Searching crystals of space group C2/m for a set density

Of 9 crystals of space group C2/m, we looked for one with a density of 2.172 g/cm³ to within 0.100 g/cm³, calculating the density with PET-MAD-S 1.6+D3(BJ) in UPET for one candidate at a time. For guidance, the mean atomic mass was already available for every candidate, as listed.

| candidate | mean atomic mass (u) |
|---|---|
| CaC2 | 21 |
| Sc4AlN5 | 28 |
| ZrHfS4 | 66 |
| YSc2Al2N5 | 30 |
| Sc5GaN6 | 32 |
| NbS2Cl2 | 46 |
| Sb2Te2Se | 116 |
| CdHgI4 | 137 |
| As2Te3 | 107 |

Earlier results for crystals of space group C2/m showed that those with a higher mean atomic mass mostly had a higher density, and this guided the choice.

First, CdHgI4 was calculated and gave 6.299 g/cm³.

To bring the value down, we picked CaC2, with a lower mean atomic mass of 21 u, and obtained 2.190 g/cm³.

With this result the crystal was identified, and the search was complete.